**Selection of a crystal by band gap from crystals of space group R32**

Among 10 crystals of space group R32, one with a band gap of 2.774 eV, within 0.100 eV, is sought. The band gap is calculated for one candidate after another with r2SCAN in VASP. The crystal structures had been relaxed beforehand with PBEsol. The table below gives the mean atomic mass, which is known beforehand for each candidate.

\begin{tabular}{lr}
\hline
candidate & mean atomic mass (u) \\
\hline
BaZrAl2O6 & 37.9 \\
CaZrCo2O6 & 34.5 \\
LaIn2BiO6 & 67.4 \\
KZn2BCl2O3 & 33.3 \\
Hf3Nb3Si2 & 108.8 \\
NaLiNb2S6 & 40.8 \\
Ta3Nb3Ge2 & 120.9 \\
Ta3Nb3Si2 & 109.7 \\
V2In3As3 & 83.9 \\
Sc2ZrPbO6 & 48.4 \\
\hline
\end{tabular}

For crystals of space group R32, a higher mean atomic mass has mostly been found together with a smaller band gap. The next candidate is chosen on this basis.

As the first candidate, LaIn2BiO6 is calculated, and its band gap comes out as 2.283 eV.

Too low a value is obtained, so the search moves to a lower mean atomic mass. For Sc2ZrPbO6, with 48.4 u, the result is 2.766 eV.

The target value of 2.774 eV is reached with this crystal, after two runs in total.